This section searches for the biaxial strain in the (001) plane at which Zr5HfTi4Si6 (Amm2) has a mean nearest-neighbour distance of 2.7109 Å, within 0.0004 Å. The runs use PBE in GPAW 26.7.0. At present, the runs are limited to 0, +1, +2 and +3 %.

A first calculation at 0 % yields 2.6995 Å. It is known that stretching a crystal usually moves its atoms apart. With the current value too low, the next setting is +1 %, and it gives 2.7071 Å.

Still short of the target, though in the right direction. Going on to +2 % gives 2.7109 Å. With the target of 2.7109 Å met within the tolerance, the search ends.